This report covers a search for the biaxial strain in the (001) plane that gives B2AsN (P-4m2) a strain normal to the plane of -1.20 % within 0.10 %, based on GFN1-xTB calculations in tblite. The available settings are limited to -2, -1, +1 and +2 %, and no runs are possible in between.

Starting at -2 %, the result is 1.27 %. Status: the value is too high. It is known that a crystal that is stretched in a plane usually gets thinner across it. Setting +1 % lies on the side this indicates, and its result is -0.64 %.

The last two runs, joined by a straight line, point to roughly +1.9 %. Run at +2 %: -1.27 %. The search ends here, since the result is close enough to the target. Total: three runs.